Selection of a crystal by formation energy from crystals that contain sodium

We sought, among 12 crystals that contain sodium, a crystal with a formation energy of -1.777 eV/atom to within 0.060 eV/atom. Candidates were calculated one after another with PBE using GPAW.

The volume per atom of each candidate, known from earlier calculations, is listed in the following table.

```
candidate             volume per atom (Å³)
NaSnHBr2 (P4/mmm)                   28.229
NaLiNbSbS6 (R3)                     25.416
NaLi2HfCuSe4 (P-42m)                26.728
NaAgO (I4/mmm)                      17.846
NaVS2 (P-3m1)                       18.345
NaSr3BiO6 (R-3c)                    15.809
NaAgCl2 (P4/mmm)                    22.395
NaIn (Fd-3m)                        25.666
Na2WSnO6 (R-3)                      12.052
Na3Tl2Ag3Se4 (Cm)                   27.992
Na2LiGa3Se3S3 (P31m)                20.068
Na2SrSnO4 (P-6m2)                   16.494
```

Earlier results establish a tendency within crystals that contain sodium: those with a larger volume per atom mostly have a higher formation energy. The candidates were chosen with this in mind.

The first candidate, Na2LiGa3Se3S3, gives a formation energy of -0.780 eV/atom.

The value lies above the target. The next candidate, Na2WSnO6, has a smaller volume per atom of 12.052 Å³ and gives -1.932 eV/atom.

To raise the result, we selected a crystal with a larger volume per atom: NaSr3BiO6, at 15.809 Å³. Its calculation yields -2.112 eV/atom.

The outcome for NaSr3BiO6 does not follow the rule of thumb, suggesting that the volume per atom accounts for only part of the variation. Since the result is too low, NaVS2, whose volume per atom is larger at 18.345 Å³, was calculated next, giving -1.034 eV/atom.

Fitting a straight line to the last two points, the target corresponds to a volume per atom near 16.597 Å³. Na2SrSnO4, at 16.494 Å³, is the nearest candidate left and yields -1.742 eV/atom.

As this value matches the target within the tolerance, the search ends with this crystal, after five runs in total.